Which of the crystals of space group I4/mmm has the wanted density

So here's the problem: of 12 crystals of space group I4/mmm, which one has a density of 6.88 g/cm³, to within 0.30 g/cm³? We'll compute the density one candidate at a time, with r2SCAN+rVV10 in the unnamed plane-wave code.

What we already know for every candidate is the mean atomic mass, listed here.

| candidate | mean atomic mass (u) |
|---|---|
| BaFe2As2 | 79.77 |
| Co2Pt3Si10 | 65.60 |
| Y2SeO2 | 57.76 |
| Hf2TiC3 | 73.48 |
| Cd2Sn2PbS5 | 82.97 |
| V7Ir | 68.60 |
| CdBi2 | 176.79 |
| Hf2CS2 | 86.62 |
| MnCo5Ni2 | 58.37 |
| Zr2CS2 | 51.72 |
| Sc2AlC2 | 28.18 |
| Ti2CS2 | 34.37 |

Earlier results for crystals of space group I4/mmm show that those with a higher mean atomic mass mostly have a higher density. That gives us a way to choose the next candidate. We start with Cd2Sn2PbS5, and its density comes out at 5.98 g/cm³. We're under the target, so the next candidate should have a higher mean atomic mass. Hf2CS2 has 86.62 u, and it comes out at 7.06 g/cm³. So this crystal is the match, and the search ends after two runs.